# Selecting a crystal by work function among films with (100) faces that contain silicon

Target: a work function of 3.722 eV within 0.040 eV. Candidates: 16 films with (100) faces that contain silicon. Calculations: PBE, VASP, one at a time.

Values of mean nearest-neighbour distance from earlier calculations are as follows.

```
candidate        crystal structure                    film  mean nearest-neighbour distance (Å)
CoPdSi2(100)                  P2_1                   9.3 Å                                 2.38
CeNi2SiGe(100)                I4mm                   6.1 Å                                 2.42
NiPdSi2(100)                  P2_1                  13.6 Å                                 2.38
NiIrSiGe(100)               Pmn2_1                   3.5 Å                                 2.32
NbWSi4(100)                   C2/m                   4.0 Å                                 2.53
WMoSi2Ge2(100)                   –  8 Å, Ge at the surface                                 2.62
SrAg2Si2(100)               I4/mmm                   6.6 Å                                 2.61
HfTiSi2(100)                Pmn2_1                   3.7 Å                                 2.53
YTiSi(100)                  P4/nmm                   6.1 Å                                 2.72
Pt2Si(100)                  I4/mmm                   6.0 Å                                 2.44
PdPtSi2(100)                Pmn2_1                   5.4 Å                                 2.40
NiRuSi2(100)                  P2_1                   9.2 Å                                 2.37
TiCo2MoSi2(100)             Pmn2_1                   3.6 Å                                 2.35
TiSi(100)                     Cmmm                   5.5 Å                                 2.64
Ni2SiGe(100)                  P2_1                  14.0 Å                                 2.36
Ti2CoNiSi2(100)             Pmn2_1                   5.5 Å                                 2.38
```

In earlier results for films with (100) faces that contain silicon, the work function is mostly smaller where the mean nearest-neighbour distance is larger. This is used to select among the candidates. First, CoPdSi2(100). Result: 4.596 eV. The result exceeds the target. Next: WMoSi2Ge2(100), whose mean nearest-neighbour distance is larger (2.62 Å). Result: 4.418 eV. Above the target, so the choice moves to a larger mean nearest-neighbour distance. YTiSi(100) (2.72 Å) gives 3.524 eV. Since the last result is too low, the next candidate has a smaller mean nearest-neighbour distance: TiSi(100), at 2.64 Å, giving 3.922 eV. The search stops here with no crystal found for the target of 3.722 eV. By the rule of the search and the results so far, the mean nearest-neighbour distance must lie between 2.64 Å and 2.72 Å, but every untried candidate lies outside this range. The closest result was that of YTiSi(100), 3.524 eV. Total: four runs.